A minimum direct gap of 0.94 eV, to within 0.06 eV, is wanted from among 10 crystals that contain bismuth. The minimum direct gap is worked out in GPAW with PBE, one crystal at a time.

Earlier calculations give the mean nearest-neighbour distance of each candidate, as listed below.

```
candidate              mean nearest-neighbour distance (Å)
NaBiO2 (P4mm)                                         2.25
Bi2O3 (R-3c)                                          2.27
BaNaZrBiO6 (F-43m)                                    2.26
Al3BiAs2O12 (C2)                                      1.75
ScNiBi (half-Heusler)                                 2.71
BaCaYBiO6 (F-43m)                                     2.29
CsBiO2 (R-3m)                                         2.63
Ca2TaBiO6 (I4/m)                                      2.13
BiS2 (C2/m)                                           2.44
ScAlBi2 (R3m)                                         2.81
```

Earlier results for crystals that contain bismuth show that those with a larger mean nearest-neighbour distance mostly have a smaller minimum direct gap. This guides the choice here, though the rule is drawn from crystals that contain bismuth only.

The first candidate is ScAlBi2, with a minimum direct gap of 0.49 eV. Below the target, so the search moves to a smaller mean nearest-neighbour distance. CsBiO2, with 2.63 Å, gives 1.46 eV. On a linear estimate the target needs a mean nearest-neighbour distance of about 2.73 Å. Among the remaining candidates, ScNiBi is closest at 2.71 Å. Its result is 0.95 eV. This is the crystal in question, and the search ends.